Finding a suitable elastic constant C12 among crystals that contain scandium

The task is to find which of 11 crystals that contain scandium has an elastic constant C12 of 109.29 GPa, within 2.00 GPa. We shall calculate the elastic constant C12 with SevenNet-l3i5 in SevenNet, taking one candidate after another.

Here is the mean nearest-neighbour distance of each candidate, as found in earlier calculations.

```
candidate    structure  mean nearest-neighbour distance (Å)
ScGaO3             R32                                 2.01
ScTaFe2        Heusler                                 2.66
Sc2Zn3O6           R3m                                 2.01
ScHf3Al12         P4mm                                 2.84
LaScO3             R32                                 2.20
ScGa3O6             R3                                 1.96
Y2ScGaN4        I4/mmm                                 2.32
Mg2Sc3AlO8        R-3m                                 2.01
ScGaN2          P4/mmm                                 2.21
La2ScAlO6       P4/mmm                                 2.09
ScAl3       Cu3Au type                                 2.91
```

Among crystals that contain scandium, a larger mean nearest-neighbour distance has mostly gone with a lower elastic constant C12 in earlier results, and this helps us decide what to try next. First, ScGaN2: the calculation gives 106.50 GPa. We are below the target, so we go to La2ScAlO6, whose mean nearest-neighbour distance is smaller at 2.09 Å. This gives 109.11 GPa. The result is near enough to 109.29 GPa, and this crystal is the one we wanted.